This search targets a volume per atom of 15.354 Å³ (within 0.090 Å³) for AlB7P8 (Pmm2), varying the pressure. All runs use r2SCAN+D3(BJ) in VASP 6.6.1. Runs can be performed at 0, 1, 2 and 4 GPa, but not at any intermediate setting.

Starting at 0 GPa, we obtain 17.129 Å³. Given that pressure lowers the volume per atom, we step from a result that is too high to 2 GPa. There we find 16.016 Å³. Fitting a straight line to the last two runs gives about 3.2 GPa. Running at 4 GPa, the nearest setting, yields 15.301 Å³. The run at 4 GPa gives 15.301 Å³ and meets the target, so the search ends after three runs.